**Matching the electron affinity of CdGeBr6 (single layer) to a target value through the share of Br replaced by Cl**

The aim is an electron affinity of 5.35 eV for CdGeBr6 (single layer), within 0.02 eV. The share of Br replaced by Cl required is searched for with optB88-vdW in SIESTA. The crystal structures had been relaxed beforehand with PBEsol. No settings other than 0, 33.3, 66.7 and 100 % were considered in the runs.

The search is started at 100 %, which gives 5.18 eV. A value that is too low was obtained in the first run, which used the extreme setting. Only one side is therefore left, and 33.3 % is run next, giving 5.36 eV. The target of 5.35 eV is met within the tolerance, and the search is stopped.